The aim is to find, among 14 crystals that contain gallium, a crystal whose minimum direct gap is 1.0 eV to within 0.1 eV. Candidates are calculated one after another using GLLB-SC in GPAW. The structures used here are those obtained from an earlier relaxation with PBE.

For all candidates, the mean atomic mass is available in advance, as follows.

\begin{tabular}{lrr}
\hline
candidate & structure & mean atomic mass (u) \\
\hline
GaAlAs2 & Pmn2\_1 & 61.64 \\
GaInO3 & P6\_3/mmc & 46.51 \\
Al3Ga2InN6 & Cm & 34.94 \\
Ga2S3 & Cc & 47.13 \\
GaAlP2 & Pmc2\_1 & 39.66 \\
Al2GaSb3 & P3m1 & 81.49 \\
Ga3InN4 & Amm2 & 47.50 \\
Ga2CdTe4 & I-4 & 108.89 \\
ScAl2Ga3N6 & P31m & 32.68 \\
GaN & P6\_3/mmc & 41.87 \\
Ga4AsP3 & P-43m & 55.84 \\
Ga2InP3 & Cmc2\_1 & 57.86 \\
GaN & wurtzite & 41.87 \\
ScGaO3 & Cm & 32.54 \\
\hline
\end{tabular}

Among crystals that contain gallium, a higher mean atomic mass has in earlier results mostly gone together with a smaller minimum direct gap. The search makes use of this tendency.

1. The search starts with GaN (wurtzite), and the result is 2.9 eV.
2. The value lies above the target. Moving to a higher mean atomic mass, the next choice is Al2GaSb3 (mean atomic mass: 81.49 u), with the result 0.8 eV.
3. The value lies below the target. Moving to a lower mean atomic mass, the next choice is GaAlAs2 (mean atomic mass: 61.64 u), with the result 1.8 eV.

The search ends without a match. Based on the results so far and the rule guiding the search, the wanted crystal should have a mean atomic mass between 61.64 u and 81.49 u, yet none of the untried candidates falls in that range. The closest result was that of Al2GaSb3, at 0.8 eV.